**Finding the biaxial strain in the (100) plane at which FeAs (Pnma) reaches a given maximum atomic spin moment**

At which biaxial strain in the (100) plane does the maximum atomic spin moment of FeAs (Pnma) come to 1.237 μB, to within 0.006 μB? We answer this question with PBE calculations in CP2K. Before these calculations, the structures were relaxed with a different method, PBEsol. Calculations are available only at the following settings: -1.5, -0.75, 0, +0.75 and +1.5 %.

At 0 %, the initial run gives 1.203 μB.

Because the value is too low and its dependence on the setting is not yet known, a second run follows at +1.5 %. It gives 1.272 μB.

Drawing a straight line through the two most recent points, we expect the target at roughly +0.74 %. The closest setting we can use is +0.75 %. It gives 1.236 μB.

The result is within the tolerance, so the target of 1.237 μB is met and no further runs are needed.